Search among 10 crystals that contain indium for an effective hole mass of 0.665 mₑ, within 0.020 mₑ. Method: PBEsol in the unnamed plane-wave code, one candidate per run.

Earlier calculations give the following values of band gap for the candidates.

```
candidate	band gap (eV)
Y5Sc3In4N12 (I-4m2)	0.4
GaInP2 (Cm)	0.5
AlGaInAs2P (Cc)	0.9
Al3InS6 (R3)	2.2
Ga3In4AsP6 (Cm)	0.7
YSc2In2N5 (C2/m)	1.4
In5AsP4 (I-4)	0.4
Ga5InN6 (R3)	1.3
Y2ScGa2InN6 (Cm)	1.4
In2S3 (Cc)	1.5
```

Guide for the choice: in earlier results on crystals that contain indium, those with a larger band gap mostly had a larger effective hole mass.

The first candidate is Ga3In4AsP6, with an effective hole mass of 0.133 mₑ.

Below target. Al3InS6, whose band gap is larger at 2.2 eV, gives 0.653 mₑ.

This crystal is the one sought. Search complete.